The maximum zone-centre phonon frequency without LO shift of crystals of space group I-42m and the search for a target value

This search looked for a crystal among 11 crystals of space group I-42m with a maximum zone-centre phonon frequency without LO shift of 493 cm⁻¹, within 20 cm⁻¹. The maximum zone-centre phonon frequency without LO shift was computed one candidate at a time, with MACE-MPA-0 in MACE 0.3.16. Earlier calculations had given the bulk modulus for each candidate, as shown in the following table.

| candidate | bulk modulus (GPa) |
|---|---|
| Zn3CdO4 | 116.8 |
| Cu2GeO4 | 85.7 |
| Cu3BiTe4 | 40.0 |
| CaIn2Se4 | 24.1 |
| Zr2HfSiO8 | 214.7 |
| V2CrO6 | 144.1 |
| KNa2PS4 | 23.0 |
| MgBe3O4 | 172.7 |
| Mg2AlCuS4 | 62.8 |
| In2CdGeBi4 | 31.5 |
| AlNi2AgTe4 | 55.7 |

The choice was guided by earlier results for crystals of space group I-42m, in which a higher bulk modulus was mostly found together with a higher maximum zone-centre phonon frequency without LO shift.

1. For the first candidate, MgBe3O4, the maximum zone-centre phonon frequency without LO shift was 762 cm⁻¹.
2. Since the result was above the target, I moved to a lower bulk modulus and took Zn3CdO4 (116.8 GPa). This gave 484 cm⁻¹.

This identified the crystal that had been sought, so no more candidates were checked.